At what biaxial strain in the (001) plane does the in-plane stress of ZrHf2TiO8 (Pm) reach -7.26 GPa, within 0.60 GPa? Calculations with PBEsol in Quantum ESPRESSO answer this. The choice of settings is fixed. Calculations can be done at -3, -1.5, +1.5 and +3 %, and at no other values.

Run one is at -1.5 %. It yields -3.36 GPa. Here the result is too high. It is known that more stretching needs more tensile stress. Following this, we try -3 %. It yields -7.24 GPa. The result matches -7.26 GPa within the tolerance. We stop here.